**Among crystals that contain sodium, a crystal with the right formation energy**

Which of 10 crystals that contain sodium has a formation energy of −0.921 eV/atom, within 0.090 eV/atom? To find out, the formation energy is calculated with MACE-MPA-0 in MACE, one candidate at a time.

For every candidate, the volume per atom is known from previous calculations, as the following table shows.

| candidate | volume per atom (Å³) |
|---|---|
| NaTe2O6 (Fd-3m) | 16.0 |
| Na2AgI3 (P-3m1) | 32.8 |
| NaLiTa2S6 (Cmmm) | 20.8 |
| NaAlSi2O6 (C2/c) | 10.5 |
| NaHf2SbO6 (I-42m) | 13.3 |
| NaBSe2 (Amm2) | 25.4 |
| Na7AgB4O10 (P1) | 12.1 |
| NaBiSe2 (R-3m) | 27.7 |
| NaHfTiBiO6 (F-43m) | 12.8 |
| NaH2N (I-4) | 12.8 |

Earlier results for crystals that contain sodium offer a useful guide: among them, a larger volume per atom mostly goes with a higher formation energy. That pattern shapes the choice of which candidate to try. To start with, NaHf2SbO6 is calculated and gives −2.720 eV/atom. The value lies below the target. A larger volume per atom is needed, and NaBiSe2, with 27.7 Å³, gives −0.753 eV/atom. A linear estimate places the target at a volume per atom of around 26.5 Å³, so the next candidate is NaBSe2, whose volume per atom is 25.4 Å³. It gives −0.459 eV/atom. The result for NaBSe2 does not follow the rule of thumb and ends up further from the target. Clearly the volume per atom is not everything, and the search proceeds. Being too high, the result points towards a smaller volume per atom, so NaLiTa2S6 is tried next. Its volume per atom is 20.8 Å³, and it yields −0.859 eV/atom. That falls inside the tolerance, so this is the crystal the search set out to find.